Sought is a crystal among 13 crystals that contain oxygen whose mean nearest-neighbour distance is 2.068 Å (within 0.020 Å). Candidates are calculated one after the other with rigid-ion Morse, using LAMMPS. For each candidate, the mean atomic mass is known beforehand. These values are listed here.

```json
[
  {"candidate": "TiSi2GeO8", "structure": "Pm", "mean atomic mass (u)": 25.39},
  {"candidate": "Sr6SnO8", "structure": "Fm-3m", "mean atomic mass (u)": 51.49},
  {"candidate": "BaSr2Zr3O9", "structure": "Cmmm", "mean atomic mass (u)": 48.68},
  {"candidate": "LiAl5O8", "structure": "Pmna", "mean atomic mass (u)": 19.27},
  {"candidate": "SiGe2SnO8", "structure": "Cmmm", "mean atomic mass (u)": 35.00},
  {"candidate": "CaZnO2", "structure": "P4/mmm", "mean atomic mass (u)": 34.36},
  {"candidate": "SrMgZrSnO6", "structure": "I-4", "mean atomic mass (u)": 41.79},
  {"candidate": "SrTiO3", "structure": "P4mm", "mean atomic mass (u)": 36.70},
  {"candidate": "MnSnO3", "structure": "R32", "mean atomic mass (u)": 44.33},
  {"candidate": "CaZnSi2O6", "structure": "C2/c", "mean atomic mass (u)": 25.76},
  {"candidate": "Mg4MnO5", "structure": "R-3m", "mean atomic mass (u)": 23.22},
  {"candidate": "Zr3SnO8", "structure": "Immm", "mean atomic mass (u)": 43.36},
  {"candidate": "CaNiSi2O6", "structure": "C2/c", "mean atomic mass (u)": 25.09}
]
```

For crystals that contain oxygen, earlier results indicate that the mean nearest-neighbour distance is mostly larger when the mean atomic mass is higher. This trend was applied when selecting candidates.

1. The search is started with CaNiSi2O6. Its mean nearest-neighbour distance is found to be 1.709 Å.
2. Too low a value is found, so the search moves to a higher mean atomic mass. For Zr3SnO8, with 43.36 u, 2.074 Å is obtained.

This crystal matches the target of 2.068 Å within the tolerance and is taken as the result of the search.